Setting the lattice parameter c of Mg3PbS4 (R3m) through the pressure

The task is set for Mg3PbS4 (R3m). At which pressure does its lattice parameter c come to 42.397 Å, within 0.040 Å? Calculations with r2SCAN in VASP are used to answer this. Calculations can be carried out at 0, 1, 2, 3 and 4 GPa, and at no other settings.

First, 4 GPa is tried. It gives 41.866 Å.

The present value is too low. The side to search is set by a known relation: pressure usually shortens the lattice parameters. Accordingly 2 GPa is used. It yields 42.186 Å.

The last two runs are joined by a straight line. It meets the target at about 0.7 GPa. At 1 GPa, the nearest setting, 42.378 Å is found.

With this, the tolerance is met after three runs. No further runs are made.